We want the pressure at which CuGe4Te2Se3 (I4mm) has a density of 6.755 g/cm³. A tolerance of 0.020 g/cm³ is allowed. The runs use PBEsol in VASP 6.6.1. The available settings are 0, 1, 2, 3 and 4 GPa. No other values can be run.

The first run is at 1 GPa. It gives 6.458 g/cm³.

So far the value is too low. Physics helps here: pressure raises the density. The next run therefore uses 2 GPa and gives 6.561 g/cm³.

The last two runs define a straight line. It meets the target at roughly 3.9 GPa. At 4 GPa, the nearest setting, we get 6.747 g/cm³.

This meets the target. At 4 GPa, the value is 6.747 g/cm³. The search took three runs.